Search among crystals that contain gold for a given maximum atomic spin moment

Aim: to find which of 9 crystals that contain gold has a maximum atomic spin moment of 4.05 μB, within 0.10 μB. The maximum atomic spin moment is calculated with LDA in SIESTA 5.4.2, one candidate at a time. No relaxation was performed at this stage. The structures had already been relaxed with PBEsol. The table below lists the density of states near the Fermi level of each candidate, taken from earlier calculations.

| candidate | structure | DOS within 0.2 eV of the Fermi level (states/eV per atom) |
|---|---|---|
| Mn2NiAuSb2 | R3m | 0.32 |
| Ni3Au | Imm2 | 1.71 |
| In3Ni4Au | P-6m2 | 1.17 |
| Mn3Au2PtSb3 | P3m1 | 0.35 |
| NiAuO2 | P6_3/mmc | 0.62 |
| MnZn2Au | P4/mmm | 0.46 |
| TiCu2Au | P4/mmm | 0.95 |
| Ni3Au | Cu3Au type | 1.73 |
| Mn2Au5 | C2/m | 0.36 |

The choice is guided by earlier results for crystals that contain gold: in most of them, a higher density of states near the Fermi level is accompanied by a smaller maximum atomic spin moment.

The search starts with Ni3Au (Cu3Au type), which gives 0.46 μB. Too low. Moving to a lower density of states near the Fermi level, the search takes NiAuO2, whose density of states near the Fermi level is 0.62 states/eV per atom, and obtains 0.39 μB. The result for NiAuO2 moved away from the target, contrary to the working rule, so the density of states near the Fermi level is not all that counts. The search continues. Since the value lies below the target, Mn2NiAuSb2 is chosen for its lower density of states near the Fermi level of 0.32 states/eV per atom. Its result is 4.02 μB. The crystal sought has thus been found, and the search is complete.